The aim is to find which of 10 crystals of space group P-43m has a mean nearest-neighbour distance of 1.999 Å, within 0.020 Å. The mean nearest-neighbour distance is calculated for one candidate at a time with AM05 in SIESTA. Each candidate's mean atomic mass is known in advance and is given in the following table.

| candidate | mean atomic mass (u) |
|---|---|
| NbCu3Te4 | 99.24 |
| In4Sb3P | 106.94 |
| SiGe7 | 67.06 |
| Al4PN3 | 22.62 |
| In4Sb3N | 104.82 |
| InB3P4 | 33.89 |
| Al3BP4 | 26.96 |
| Hg4SeS3 | 122.19 |
| ZnCd3Se4 | 89.81 |
| AlB3P4 | 22.91 |

Among crystals of space group P-43m, a higher mean atomic mass has mostly come with a larger mean nearest-neighbour distance in earlier results. The search used this to decide which candidate to try.

ZnCd3Se4 is calculated first, with a result of 2.525 Å.

The result is above the target, so we choose a crystal with a lower mean atomic mass, namely Al4PN3 (22.62 u). It gives 1.998 Å.

The search stopped here, since this crystal gives the required value within the tolerance.